Using VASP and r2SCAN, we search for the strain along [11-20] under uniaxial stress at which AuSn (NiAs type) reaches a transverse strain of -0.909 % within 0.090 %. Calculations are available only at the following settings: -2, -1, +1 and +2 %.

We begin at -2 % and obtain 0.871 %. Physics tells us that a crystal that is stretched in one direction usually shrinks across it. With the current value too high, the search moves to +1 %, which gives -0.456 %. A straight line through the last two runs reaches the target at about +2.0 %. The nearest available setting is +2 %, which gives -0.875 %. With this result inside the tolerance, the search ends after three runs.